At which thickness of a film with (10-10) faces does the mean nearest-neighbour distance of LiNbS2 (P6_3/mmc) reach 2.4521 Å, within 0.0010 Å? To answer this, we ran PBEsol calculations in GPAW 26.7.0. We only have calculations at 5.8, 8.7, 11.5 and 14.4 Å, so those are the settings to choose from.

The search begins at 5.8 Å, with a result of 2.4297 Å. At the end of the range, the first run gave a value that is too low. That leaves settings on one side only. Next is 8.7 Å, which gives 2.4500 Å. The last step went the right way but not far enough, so the next run goes further, to 11.5 Å. It gives 2.4524 Å. That is within the tolerance, so the search stops here.